This memo tracks a search on BaCaTi2O6 (Pm). The pressure is varied until the lattice parameter a is 3.8786 Å within 0.0040 Å. All runs use PBEsol in VASP 6.6.1. We can run at 0, 4, 8 and 12 GPa and at no other setting.

First run, at 0 GPa: 3.8866 Å. The last result was too high. The next step follows because pressure usually shortens the lattice parameters. It is 8 GPa, which gives 3.8453 Å. The results at 0 GPa and 8 GPa bracket the target. We run at 4 GPa. Result: 3.8662 Å. The target 3.8786 Å sits between the results for 0 GPa and 4 GPa. These settings are neighbours, and no setting lies between them. Neither result is within the tolerance. Best result: 3.8866 Å, from 0 GPa. Estimated crossing point on a straight line: about 1.6 GPa.